Search over pressure for a set mean nearest-neighbour distance of Ba2TaBiO6 (P4/mmm)

Target: a mean nearest-neighbour distance of 2.256 Å for Ba2TaBiO6 (P4/mmm), within 0.003 Å. To get there, the pressure is changed and each run is calculated in the chgnet package with CHGNet 0.3.0. The available settings are 0, 3, 6 and 12 GPa, and no others can be run.

Beginning with 0 GPa, the value comes out at 2.273 Å. So far the value is too high. Known from physics: pressure usually brings the atoms closer together. Next run uses 6 GPa and gives 2.247 Å. On a linear estimate the target lies at about 3.9 GPa. The closest setting that can be run is 3 GPa: 2.258 Å. Close enough to 2.256 Å. Stopped after three runs.

Each run from the steps above appears here in sequence.

```
pressure (GPa)	mean nearest-neighbour distance (Å)
0	2.273
6	2.247
3	2.258
```